We search 13 crystals that contain strontium for an elastic constant C44 of 50 GPa, within 4 GPa, using PBEsol calculations in VASP 6.6.1, one candidate after another. For each candidate, the mean nearest-neighbour distance was obtained in earlier calculations. The values are collected here.

\begin{tabular}{lr}
\hline
candidate & mean nearest-neighbour distance (Å) \\
\hline
SrNiO2 (P4/mmm) & 2.069 \\
Sr3ZnO4 (Pm-3m) & 2.490 \\
SrAgP (P6\_3/mmc) & 2.759 \\
Sr2HfTiO6 (I4/m) & 2.098 \\
Sr2NbSnO6 (P4/mmm) & 2.186 \\
SrZrO3 (P4/mbm) & 2.190 \\
SrAuSb (P6\_3/mmc) & 2.956 \\
SrCuN (P6\_3/mmc) & 2.354 \\
SrAl4 (I4/mmm) & 2.780 \\
SrSnP (P4/nmm) & 2.644 \\
SrTiO3 (P4/mbm) & 2.107 \\
Sr2MgSO6 (Fm-3m) & 1.922 \\
BaSrBiCl (P4/mmm) & 3.305 \\
\hline
\end{tabular}

Earlier results for crystals that contain strontium show that those with a larger mean nearest-neighbour distance mostly have a lower elastic constant C44, and this guides the choice.

1. We start with SrNiO2. Its elastic constant C44 comes out as 65 GPa.
2. Too high. A larger mean nearest-neighbour distance is needed, so SrZrO3 (2.190 Å) is next, giving 90 GPa.
3. Contrary to the rule of thumb, the result for SrZrO3 lies further from the target, which shows that mean nearest-neighbour distance is not all that matters. We carry on. With the value above the target, SrSnP is chosen for its larger mean nearest-neighbour distance of 2.644 Å. It yields 19 GPa.
4. A straight line through the last two results puts the target at a mean nearest-neighbour distance of about 2.446 Å. Among the candidates left, Sr3ZnO4 comes nearest (2.490 Å), and it gives 54 GPa.

The search among the candidates therefore ends with this crystal, whose result lies within the tolerance.